At what pressure does the mean nearest-neighbour distance of Ca3Ga (Fm-3m) reach 3.27 Å, to within 0.01 Å? We answer this with calculations using r2SCAN in VASP. Only the settings 0, 2, 4 and 6 GPa are open to calculation, and no values in between can be tried.

The first run, at 0 GPa, gives 3.40 Å. So far the value is too high. Physics gives a clear hint here: pressure usually brings the atoms closer together. Following that hint, we move to 4 GPa and obtain 3.26 Å. This is within the tolerance, and the search ends here after two runs. For exactly 3.27 Å, interpolation between the runs suggests a setting of about 3.71 GPa.